Out of 11 crystals that contain bismuth, which one has a band gap of 3.35 eV within 0.10 eV? Candidates are calculated one at a time with mBJ in VASP 6.6.1 to answer this. The crystal structures were relaxed beforehand with PBEsol. For all candidates the mean atomic mass is known in advance, as shown in the following table.

```
candidate          mean atomic mass (u)
GeBiSbS4 (I-4m2)                   75.9
Na2NbBiO6 (R-3)                    44.4
NaLiBi2O6 (R3)                     54.4
NaTi2BiO6 (R3)                     42.4
Li3Bi (P6_3/mmc)                   57.4
GeBi2Te4 (I-4m2)                  143.0
YV2BiO8 (I-4m2)                    44.0
Li2ScBiS4 (C2/m)                   49.5
KBiS2 (R-3m)                       78.0
GeBiSbTe4 (I-4m2)                 130.5
AlBiO4 (P-42_1m)                   50.0
```

For crystals that contain bismuth, earlier results show that the band gap is mostly smaller where the mean atomic mass is higher, so the search follows that trend.

NaLiBi2O6 was calculated first and gives a band gap of 1.27 eV. The result is too low, so a crystal whose mean atomic mass is lower comes next. That is YV2BiO8 (44.0 u), which gives 3.29 eV. Since this meets the target value 3.35 eV, the search is finished.